Data on TaSnS4 (single layer): work function versus biaxial strain in its plane

The search described below seeks the biaxial strain in its plane at which TaSnS4 (single layer) has a work function of 5.703 eV, within 0.010 eV, with every run done with PBE in GPAW 26.7.0. Runs are available at -1.2, 0, +1.2 and +2.4 % and at no other settings, which means the setting in question can only be one of these.

The search begins at 0 %, where the result is 5.549 eV. Since the value is too low and one run cannot indicate the direction, a second calculation is carried out at +2.4 %, with a result of 5.699 eV. That is close enough to 5.703 eV to fall within the tolerance, and no further runs were needed.